Among 12 films with (001) faces, one with an electron affinity of 3.713 eV within 0.100 eV is sought. Candidates are calculated one after another using WC in GPAW 26.7.0. The calculations start from structures that had already been relaxed with PBE.

Values of band gap for the candidates, obtained in earlier calculations, are collected in the table below.

<table>
<tr><th>candidate</th><th>crystal structure</th><th>film</th><th>band gap (eV)</th></tr>
<tr><td>TaAlO4(001)</td><td>C2/m</td><td>12.4 Å</td><td>3.8</td></tr>
<tr><td>Mg3Si3Se2O7(001)</td><td>–</td><td>7 Å, Se at the surface</td><td>1.0</td></tr>
<tr><td>Ti3Se2O4(001)</td><td>–</td><td>7 Å, Se at the surface</td><td>0.5</td></tr>
<tr><td>ZnBi2O6(001)</td><td>P4_2/mnm</td><td>5.0 Å</td><td>0.4</td></tr>
<tr><td>MgF2(001)</td><td>rutile</td><td>6.2 Å</td><td>6.3</td></tr>
<tr><td>BiS2(001)</td><td>C2/m</td><td>4.4 Å</td><td>1.4</td></tr>
<tr><td>TeO2(001)</td><td>P2_12_12_1</td><td>17.6 Å</td><td>2.9</td></tr>
<tr><td>NbAlO4(001)</td><td>C2/m</td><td>18.7 Å</td><td>3.0</td></tr>
<tr><td>TiO2(001)</td><td>–</td><td>7 Å, O at the surface</td><td>1.4</td></tr>
<tr><td>MgTi2O5(001)</td><td>Cmcm</td><td>15.2 Å</td><td>2.0</td></tr>
<tr><td>LiAlO2(001)</td><td>P4_12_12</td><td>4.7 Å</td><td>3.5</td></tr>
<tr><td>BiF3(001)</td><td>Pnma</td><td>7.6 Å</td><td>4.3</td></tr>
</table>

In earlier work on films with (001) faces, crystals with a larger band gap were mostly found to have a smaller electron affinity. The search uses this tendency to select candidates. For the first candidate, LiAlO2(001), the calculation gives 2.558 eV. This is too low, so a crystal with a smaller band gap is taken next: MgTi2O5(001), whose band gap is 2.0 eV. It gives 4.170 eV. Joining the two latest results by a straight line gives a band gap of roughly 2.4 eV for the target. Among those left, TeO2(001) (2.9 eV) is nearest, and its result is 4.028 eV. The value lies above the target. The search therefore moves to NbAlO4(001), with a larger band gap of 3.0 eV, and obtains 4.019 eV. The search ended without a match. The results so far and the rule that guided the search place the wanted crystal at a band gap between 3.0 eV and 3.5 eV, but none of the untried candidates lies in that range. The closest result was that of NbAlO4(001), at 4.019 eV.